Among 16 crystals of space group Pm-3m, one with a refractive index of 1.84, within 0.03, is sought. Candidates are calculated one at a time with PBEsol in VASP.

Values of band gap for the candidates, taken from earlier calculations:

| candidate | band gap (eV) |
|---|---|
| Na3LiI4 | 3.69 |
| Na3ClO | 2.07 |
| K8Se3S | 2.14 |
| Sr4Se3S | 2.08 |
| K4ICl3 | 4.52 |
| K3LiI4 | 3.41 |
| CsRb3Cl4 | 4.67 |
| Ca3AsBr3 | 1.50 |
| Li8Te3O | 1.42 |
| NaLi3I4 | 4.04 |
| Li4HCl3 | 4.70 |
| Rb3KCl4 | 4.90 |
| CsK3Br4 | 4.00 |
| K3NaI4 | 3.49 |
| CsNa3Cl4 | 3.58 |
| CsK3Cl4 | 4.56 |

Among crystals of space group Pm-3m, those with a larger band gap have mostly had a lower refractive index in earlier results, and the choice of candidates follows this.

For CsRb3Cl4, the first candidate, the refractive index is 1.56. Too low, hence a smaller band gap. K3LiI4, at 3.41 eV, gives 1.78. This is too low, so a crystal with a smaller band gap comes next: Sr4Se3S, with 2.08 eV. It gives 2.30. Too high. Next is K8Se3S, whose band gap is larger at 2.14 eV, giving 1.82. The value falls inside the tolerance, so the search stops with this crystal.